**Search over pressure for a set volume per atom in LaYSc2O6 (Pm)**

Aim: find the pressure at which LaYSc2O6 (Pm) has a volume per atom of 13.31 Å³, within 0.03 Å³. The runs use PBE in VASP 6.6.1. For reference, the available settings are 0, 1.5, 3 and 4.5 GPa, and no others.

First run at 0 GPa: 13.86 Å³.

3 GPa was chosen next because pressure lowers the volume per atom and the last value was too high. It comes out at 13.53 Å³.

On a straight line through the last two results, the target would lie at about 5.0 GPa. The nearest setting to hand is 4.5 GPa. It gives 13.29 Å³.

Inside the tolerance, so no further runs are needed. Three runs in all.

For the record, every run described above, oldest first:

\begin{tabular}{lr}
\hline
pressure (GPa) & volume per atom (Å³) \\
\hline
0 & 13.86 \\
3 & 13.53 \\
4.5 & 13.29 \\
\hline
\end{tabular}